### Biaxial strain in the (001) plane needed for a given volume per atom in Ti2Al3IrRu4 (P4mm)

Which biaxial strain in the (001) plane gives Ti2Al3IrRu4 (P4mm) a volume per atom of 13.221 Å³, within 0.020 Å³? Runs with PBEsol in VASP settle it. The search is limited to -2.4, -1.6, -0.8 and 0 %, as runs at other settings are not possible.

The first run, at 0 %, gives 13.614 Å³. The current value is too high. It is known that stretching a crystal usually gives it more volume. This points to -1.6 %, and the run there gives 13.347 Å³. The last two results, joined by a straight line, hit the target at about -2.36 %. A run at -2.4 %, the nearest setting, gives 13.219 Å³. The result lies within the tolerance, so no further run is needed.